# Using strain along [010] under uniaxial stress to adjust the volume per atom of Ni2AsP (Amm2)

Our task is to find the strain along [010] under uniaxial stress that brings the volume per atom of Ni2AsP (Amm2) to 13.560 Å³, within 0.010 Å³. Each trial is a calculation with PET-OMat-S, run in UPET. Runs can only be made at 0, +1.5, +3 and +4.5 %.

A first calculation at +3 % gives 13.587 Å³.

Here the result is too high. Since stretching a crystal usually gives it more volume, we can tell where to look rather than guess. The next run uses +1.5 %, and it yields 13.525 Å³.

No setting gives a result within the tolerance. The target, 13.560 Å³, lies between the results for the neighbours +1.5 % and +3 %. The closer of these is +3 %, at 13.587 Å³. If we interpolate linearly, the target would be reached at about +2.3 %.